Finding the biaxial strain in the (0001) plane that gives ZnTe (wurtzite) a chosen mean nearest-neighbour distance

This section looks for the biaxial strain in the (0001) plane at which the mean nearest-neighbour distance of ZnTe (wurtzite) comes to 2.7101 Å (to within 0.0004 Å). The calculations use PBE in SIESTA 5.4.2. Runs are possible at 0, +0.8, +1.6 and +2.4 % and at no other settings.

The first run, at +1.6 %, gives 2.7109 Å. The value so far is too high. Since stretching a crystal usually moves its atoms apart, the next setting to try is +0.8 %, which gives 2.7090 Å. The search ends without a setting that fits. Between +0.8 % and +1.6 %, which sit next to each other among the available settings, the results bracket 2.7101 Å but both miss the tolerance. The nearer one is +1.6 %, giving 2.7109 Å, and a straight-line estimate places the target at about +1.26 %.